Which of 16 crystals of two elements has a density of 3.602 g/cm³, within 0.300 g/cm³? The density is calculated with PBEsol in CP2K 2026.2, one candidate at a time. The table gives the known mean atomic mass for every candidate.

```json
[
  {"candidate": "NaI", "structure": "rock salt", "mean atomic mass (u)": 75},
  {"candidate": "TlF", "structure": "I4/mmm", "mean atomic mass (u)": 112},
  {"candidate": "GeSe", "structure": "rock salt", "mean atomic mass (u)": 76},
  {"candidate": "TaS2", "structure": "CdI2 type", "mean atomic mass (u)": 82},
  {"candidate": "TiTe", "structure": "C2/m", "mean atomic mass (u)": 88},
  {"candidate": "CuPd", "structure": "Cmmm", "mean atomic mass (u)": 85},
  {"candidate": "MoSe2", "structure": "P6_3/mmc", "mean atomic mass (u)": 85},
  {"candidate": "PbO2", "structure": "rutile", "mean atomic mass (u)": 80},
  {"candidate": "NbIr", "structure": "P4/mmm", "mean atomic mass (u)": 143},
  {"candidate": "TiSi", "structure": "Cmmm", "mean atomic mass (u)": 38},
  {"candidate": "SrC2", "structure": "Fmmm", "mean atomic mass (u)": 37},
  {"candidate": "TiSe", "structure": "Cm", "mean atomic mass (u)": 63},
  {"candidate": "InP", "structure": "wurtzite", "mean atomic mass (u)": 73},
  {"candidate": "SnO2", "structure": "rutile", "mean atomic mass (u)": 50},
  {"candidate": "CrBr2", "structure": "P-1", "mean atomic mass (u)": 71},
  {"candidate": "SnO", "structure": "P4/nmm", "mean atomic mass (u)": 67}
]
```

Guide: for crystals of two elements, earlier results show a higher density mostly where the mean atomic mass is higher.

First: MoSe2, giving 6.769 g/cm³.

Too high, hence TiSe, with mean atomic mass 63 u, which is lower. It gives 4.522 g/cm³.

A linear estimate places the target near a mean atomic mass of 54 u. Of the remaining candidates, SnO2 (50 u) is closest and yields 6.574 g/cm³.

SnO2 moves away from the target, so mean atomic mass is not the only factor. Continuing. To come down, the search turns to a lower mean atomic mass: SrC2 (mean atomic mass 37 u) yields 3.303 g/cm³.

This matches 3.602 g/cm³ within the tolerance, so this crystal is the one looked for.